## Tuning the shear modulus of TiOs (CsCl type) by share of Os replaced by Ru

Using PET-OMAD-S in UPET, we search for the share of Os replaced by Ru that gives TiOs (CsCl type) a shear modulus of 114.05 GPa, within 0.80 GPa. Calculations were possible only at 0, 33.3, 66.7 and 100 %.

Our first run is at 0 %, and it comes out at 119.24 GPa. Our first run used the outermost setting there is, and the value it gave is too high. That leaves just one side to explore, so we move on to 33.3 %, which yields 113.98 GPa. Since the result now agrees with the target within the tolerance, no further runs are needed. Between the runs, an interpolation gives about 32.9 % for exactly 114.05 GPa.